A crystal with a chosen longitudinal speed of sound among crystals of two elements

Target: a longitudinal speed of sound of 5.515 km/s, within 0.200 km/s. The candidates are 13 crystals of two elements. Their longitudinal speed of sound is calculated one by one with SevenNet-l3i5 in SevenNet.

The mean atomic mass of every candidate is already known. It is listed below.

<table>
<tr><th>candidate</th><th>mean atomic mass (u)</th></tr>
<tr><td>CdO (zinc blende)</td><td>64</td></tr>
<tr><td>Co2Ir (Immm)</td><td>103</td></tr>
<tr><td>SnSe2 (Fd-3m)</td><td>92</td></tr>
<tr><td>AlIr7 (I4/mmm)</td><td>172</td></tr>
<tr><td>NiO (R-3m)</td><td>37</td></tr>
<tr><td>Co2Cu (I4/mmm)</td><td>60</td></tr>
<tr><td>ScRu (CsCl type)</td><td>73</td></tr>
<tr><td>Si9C (I-4m2)</td><td>26</td></tr>
<tr><td>TaAs (wurtzite)</td><td>128</td></tr>
<tr><td>V2C (CdI2 type)</td><td>38</td></tr>
<tr><td>Ge3Pb (P-4m2)</td><td>106</td></tr>
<tr><td>NiMo (P2/m)</td><td>77</td></tr>
<tr><td>NbZn3 (Cu3Au type)</td><td>72</td></tr>
</table>

Earlier results cover crystals of two elements. In them, a lower longitudinal speed of sound usually accompanies a higher mean atomic mass. That trend guides which candidate comes next. AlIr7 is calculated first. Its longitudinal speed of sound is 4.972 km/s. The result is below the target. So a crystal with a lower mean atomic mass comes next: TaAs, at 128 u. It yields 4.474 km/s. For TaAs, the value went the wrong way. The rule of thumb failed here. The mean atomic mass alone does not decide. The search continues. To raise the result, the search moves to a lower mean atomic mass, selecting Co2Ir (103 u). The value obtained is 5.182 km/s. Drawn straight through the last two results, the line meets the target near 91 u in mean atomic mass. SnSe2 comes nearest of the rest, at 92 u. The value is 2.907 km/s. The value for SnSe2 lies further off than before. Other things besides the mean atomic mass matter. The search proceeds. Since the value is too low, a candidate with a lower mean atomic mass is chosen, namely Si9C (26 u). The calculation gives 8.243 km/s. Linear estimate: the target lies at a mean atomic mass of about 60 u. Among those left, Co2Cu is closest, with 60 u. It gives 5.657 km/s. This crystal is the one sought. The search ends.